Matching a required effective hole mass within a set of crystals of three elements

Which of 12 crystals of three elements has an effective hole mass of 1.149 mₑ, within 0.060 mₑ? Candidates were calculated one at a time using vdW-DF-C09 in SIESTA. All calculations used structures previously relaxed at the PBEsol level.

Earlier calculations had given the following values of band gap for the candidates.

```
candidate  structure  band gap (eV)
Mg2TeSe           Cm           2.20
HfSi5N8           Pm           2.86
ZrTi3O8           Cm           2.27
Ga5In3N8          Pm           0.81
NbInC2        P6_3mc           0.37
YGaN2          I-42d           2.35
AlBiO3           R3c           2.78
GaAlAs2       Pmc2_1           1.07
ScInN2           R3m           1.37
ZnGeN2          R-3m           0.76
ZnCdSe2       P6_3mc           0.81
AlBP2          P-4m2           0.57
```

Among crystals of three elements, earlier data showed band gap and effective hole mass mostly rising together: a larger band gap usually meant a larger effective hole mass. Candidates were picked accordingly.

1. The initial candidate, ScInN2, yielded an effective hole mass of 0.908 mₑ.
2. To bring the value up, a larger band gap was needed. Mg2TeSe, at 2.20 eV, was calculated and returned 0.565 mₑ.
3. With Mg2TeSe, the value moved away from the target even though the band gap suggested otherwise. The search continued with this in mind. Since the value fell short of the target, HfSi5N8 was chosen for its larger band gap of 2.86 eV. The result was 1.125 mₑ.

The result met the target of 1.149 mₑ within the tolerance, so this was the crystal being sought.